# Finding the pressure at which AlBPN (P3m1) reaches a target band gap

Calculations with PBEsol in GPAW 26.7.0 were used to determine the pressure at which AlBPN (P3m1) attains a band gap of 1.113 eV, within 0.009 eV. Within this study, runs can be made at 0, 2, 4 and 8 GPa and at no other setting.

Starting from 4 GPa, we obtain 1.024 eV. This is too low. Since one run does not show which direction to take, a second run was made at 8 GPa, giving 0.935 eV. The linear estimate from the last two runs is about 0.0 GPa. Choosing the nearest setting, 0 GPa, gives 1.117 eV. Since this result is within the tolerance, no further runs were needed. In total, the search took three runs.